At which biaxial strain in the (001) plane does the density of AlIn2BN4 (I-4) reach 6.15 g/cm³? A deviation of 0.01 g/cm³ is allowed. The runs use PBEsol in the unnamed code. The settings at which a calculation may be performed are restricted to -2, -1, 0, +1 and +2 %.

At 0 %, the first run yields 6.05 g/cm³. So far the result was too low. It is known that stretching a crystal usually lowers its density. That pointed to -1 % as the next setting. The run gave 6.10 g/cm³. A straight line through the last two runs reaches the target at about -2.0 %. The nearest available setting is -2 %. It gives 6.15 g/cm³. The target is met within the tolerance. That ends the search after three runs.